At which share of Si replaced by C does the lattice parameter b of Si3Ge4Sn3 (R3m) come to 3.788 Å, within 0.040 Å? This is determined with LDA in CP2K 2026.2. Runs exist for 0, 16.7, 50, 83.3 and 100 % and for no other setting.

The first run, at 16.7 %, gives 4.024 Å. The value is too high. Since a single run gives no direction, a second run follows at 0 %, giving 4.097 Å. From a straight line through the last two results, the target lies at about 71 %. We run at 83.3 %, the nearest setting available, and obtain 3.706 Å. A linear estimate from the last two runs puts the target at about 66 %. The nearest setting available is 50 %, which gives 3.885 Å. The search ends without a match: 50 % and 83.3 % are adjacent settings whose results bracket 3.788 Å, but both lie outside the tolerance. 83.3 % comes closest, at 3.706 Å, and a straight line between the two results meets the target near 68 %.